Using PET-MAD-S 1.6 in UPET, the longitudinal speed of sound was calculated for one candidate at a time, to find which of 17 crystals of space group C222 reaches 3.31 km/s, within 0.20 km/s.

Earlier calculations give the following values of mean nearest-neighbour distance for the candidates.

```
candidate     mean nearest-neighbour distance (Å)
In8CuAu                                    2.7485
In8CuAg3                                   2.8589
TaNb2Ge6                                   2.6601
W2MoSi6                                    2.5577
Zr3HfO8                                    2.0705
Ca2Au3PdSi4                                2.5865
SiGeSn2                                    2.7932
WMo2Si6                                    2.5561
Ti2TaVSi8                                  2.4989
AuPdSn8                                    2.8199
TiNb2Si6                                   2.5515
Ti2NbGe6                                   2.6379
Ta2MoSi6                                   2.5525
Sr2AuPd3Ge4                                2.6985
In6AsP5                                    2.5638
Mg4Cd5HgTe10                               2.8120
V2H                                        1.7736
```

The choice is guided by earlier results for crystals of space group C222. In these, crystals with a larger mean nearest-neighbour distance mostly have a lower longitudinal speed of sound. Starting with AuPdSn8, the calculated longitudinal speed of sound is 3.09 km/s. Too low, so we looked for a smaller mean nearest-neighbour distance. The choice is SiGeSn2, whose mean nearest-neighbour distance is 2.7932 Å, and the result is 3.70 km/s. The result lies above the target. We therefore moved to a larger mean nearest-neighbour distance and tried Mg4Cd5HgTe10 (2.8120 Å), which gives 3.17 km/s. The search is finished: this is the crystal that was sought, found after three runs.